Among 13 crystals of space group Cm that contain phosphorus, one with a Young's modulus of 52.11 GPa is sought. The tolerance is 2.00 GPa. Candidates are calculated one after another with PET-OMAD-S in UPET. The following table gives the formation energy of each candidate. The values come from earlier calculations.

| candidate | formation energy (eV/atom) |
|---|---|
| Al2GaSb2P | -0.2227 |
| Al2PN | -0.7543 |
| Ga6AsP5 | -0.3841 |
| Al2In3SbP4 | -0.2585 |
| AlGaIn4P6 | -0.2814 |
| In4AsP3 | -0.1998 |
| AlGa2In2P5 | -0.3429 |
| AlIn5As3P3 | -0.2442 |
| Al7InAs3P5 | -0.4678 |
| In5Bi2AsP2 | -0.0588 |
| Al2Ga3As4P | -0.3739 |
| AlGa2In3P6 | -0.3032 |
| AlIn4As4P | -0.2435 |

Among crystals of space group Cm that contain phosphorus, a higher formation energy mostly goes with a lower Young's modulus. The search uses this to pick candidates.

The search starts with AlGa2In3P6. The result is 90.04 GPa.

The result is too high. So the search turns to a higher formation energy. The choice is In5Bi2AsP2, at -0.0588 eV/atom. Its result is 52.20 GPa.

This value is close enough to the target. No further crystal is checked.